### Tuning the density of MnGeO3 (R3c) through the pressure

The aim here is to find the pressure at which MnGeO3 (R3c) has a density of 5.83 g/cm³, to within 0.01 g/cm³, using PBEsol in GPAW 26.7.0. Runs are only possible at the following settings: 0, 2.5, 5, 7.5 and 10 GPa.

A first calculation at 7.5 GPa yields 6.05 g/cm³.

So far the value is too high. Since pressure raises the density, the next run moves to the side that this points to, with 5 GPa, and gives 5.98 g/cm³.

A straight line through the last two runs reaches the target at about −0.4 GPa. The nearest available setting is 0 GPa, which gives 5.83 g/cm³.

That is within the tolerance, so the search stops here.